We looked for the biaxial strain in the (100) plane at which the maximum zone-centre phonon frequency without LO shift of SiGe (Pmma) comes to 473.59 cm⁻¹, allowing a tolerance of 1.00 cm⁻¹. Each run used PBE in VASP 6.6.1. Calculations are available only at the following settings: -2.4, -1.2, 0, +1.2 and +2.4 %.

A first calculation at -2.4 % yields 479.61 cm⁻¹.

The first run sat at one end of the available settings and its value came out too high. That leaves only the settings on one side, so the next run uses 0 %, which gives 467.53 cm⁻¹.

From the last two runs, a linear estimate places the target at about -1.2 %. At -1.2 %, the closest available setting, the result is 473.70 cm⁻¹.

That is close enough to the target of 473.59 cm⁻¹, and the search ends.